## Finding a crystal with a set formation energy among crystals that contain lanthanum

The goal is a formation energy of -3.67 eV/atom, to within 0.10 eV/atom, among 12 crystals that contain lanthanum. Candidates are calculated one after another with WC in SIESTA 5.4.2. The mean nearest-neighbour distance of each candidate is known from earlier calculations:

| candidate | structure | mean nearest-neighbour distance (Å) |
|---|---|---|
| LaScTa2O8 | C222 | 2.0105 |
| La2TiBiO6 | P4/mmm | 2.1705 |
| La2ScAlO6 | C2/m | 2.0252 |
| Ca2LaPC | P4mm | 2.4794 |
| LaLuO3 | P3m1 | 2.2729 |
| La4Sn3 | I-43d | 3.2293 |
| LaNbO4 | P2/c | 2.0059 |
| LaNbPb2O6 | P4/mmm | 2.2541 |
| La8SnPb5 | I-4 | 3.2456 |
| CsLaSn2S6 | P4/mmm | 2.7186 |
| Ba2LaTaO6 | C2/m | 2.1750 |
| KLaZr2O6 | Amm2 | 2.1969 |

Guide for the choice: in earlier results for crystals that contain lanthanum, the formation energy was mostly higher where the mean nearest-neighbour distance was larger. The calculation for La8SnPb5, the first candidate, yields -0.65 eV/atom. Above the target. Next is KLaZr2O6, whose mean nearest-neighbour distance is smaller at 2.1969 Å, with a result of -3.38 eV/atom. From the last two results, a linear estimate puts the target near a mean nearest-neighbour distance of 2.0855 Å. The next candidate is therefore La2ScAlO6, with 2.0252 Å. It gives -3.61 eV/atom. The crystal fits the target -3.67 eV/atom. The search is finished.